### Screening crystals of three elements for a chosen degree of spin polarisation near the Fermi level

Task: find which of 10 crystals of three elements had a degree of spin polarisation near the Fermi level of 87.35 %, within 3.00 %. The degree of spin polarisation near the Fermi level was calculated with PBE in PySCF, one candidate at a time. Geometry: relaxed with PBEsol prior to the calculations recorded here.

The table gives the known mean atomic mass of every candidate.

```json
[
  {"candidate": "TbGaAg2", "structure": "Heusler", "mean atomic mass (u)": 111},
  {"candidate": "GdRh3B", "structure": "Pm-3m", "mean atomic mass (u)": 95},
  {"candidate": "GdAuSb2", "structure": "P4/nmm", "mean atomic mass (u)": 149},
  {"candidate": "LuYFe4", "structure": "F-43m", "mean atomic mass (u)": 81},
  {"candidate": "TmInAu2", "structure": "Heusler", "mean atomic mass (u)": 169},
  {"candidate": "GdCo3B2", "structure": "P6/mmm", "mean atomic mass (u)": 59},
  {"candidate": "Mn2CoO3", "structure": "P-3m1", "mean atomic mass (u)": 36},
  {"candidate": "DyPtBi", "structure": "half-Heusler", "mean atomic mass (u)": 189},
  {"candidate": "Fe2Ni3Pt3", "structure": "P4mm", "mean atomic mass (u)": 109},
  {"candidate": "TbGaCd2", "structure": "Heusler", "mean atomic mass (u)": 113}
]
```

Guide for the choice: in earlier results for crystals of three elements, those with a higher mean atomic mass mostly also had a higher degree of spin polarisation near the Fermi level. Run 1 was on Mn2CoO3. The degree of spin polarisation near the Fermi level came to 6.06 %. To bring the value up toward the target, a higher mean atomic mass was tried: GdAuSb2, at 149 u, which gave 8.36 %. The last result was below the target. Next was DyPtBi, chosen for its higher mean atomic mass of 189 u, and it gave 97.66 %. From a straight line through the last two points, the target lay at a mean atomic mass of about 184 u. TmInAu2, at 169 u, was the closest match left, and it gave 86.88 %. That matched the target of 87.35 % within the tolerance, and the search among crystals stopped here.